Point defects in crystals that contain tin: search by change in volume per atom

The goal is to find, among 13 point defects in crystals that contain tin, one with a change in volume per atom of 1.2 % ± 0.2 %. Each candidate is calculated with PBE+D3(BJ) in VASP.

Known values of distance to the site's neighbours from earlier calculations are collected here for all candidates.

| candidate | crystal structure | defect | mean distance to neighbours (Å) |
|---|---|---|---|
| SnS2 | CdI2 type | In-doped, cell of 27 atoms | 2.63 |
| SiSnS4 | P-4m2 | As-doped, cell of 24 atoms | 2.39 |
| PtSnSe3S | P3m1 | N-doped, cell of 24 atoms | 2.20 |
| ZrSnS4 | P3m1 | Sb-doped, cell of 24 atoms | 2.92 |
| TiSnS4 | P3m1 | In-doped, cell of 24 atoms | 2.58 |
| NbSnSe2S2 | P3m1 | N-doped, cell of 24 atoms | 2.03 |
| HfSnSe4 | P-3m1 | S-doped, cell of 24 atoms | 2.55 |
| PtSnS4 | P3m1 | Bi-doped, cell of 36 atoms | 2.71 |
| Sn3SeS5 | P3m1 | 5% Sb | 2.98 |
| Sn3Se4S2 | P3m1 | Nb-doped, cell of 36 atoms | 2.56 |
| HfSn2SeS5 | P3m1 | Sb-doped, cell of 36 atoms | 2.97 |
| NbSnS4 | P-3m1 | In-doped, cell of 24 atoms | 2.57 |
| Sn2TeSeS2 | P3m1 | Bi-doped, −2% biaxial strain in the (0001) plane, cell of 24 atoms | 2.98 |

The choice of candidate follows a trend seen in earlier results for point defects in crystals that contain tin: a larger distance to the site's neighbours mostly comes with a larger change in volume per atom.

Starting with Bi-doped PtSnS4, we obtain a change in volume per atom of 0.5 %.

Too low. The next candidate, Sb-doped HfSn2SeS5, has a larger distance to the site's neighbours of 2.97 Å and gives 0.6 %.

The result is below the target. We move to a larger distance to the site's neighbours and try Sn3SeS5 with 5% Sb (2.98 Å), which gives 1.3 %.

This is the crystal the search was looking for.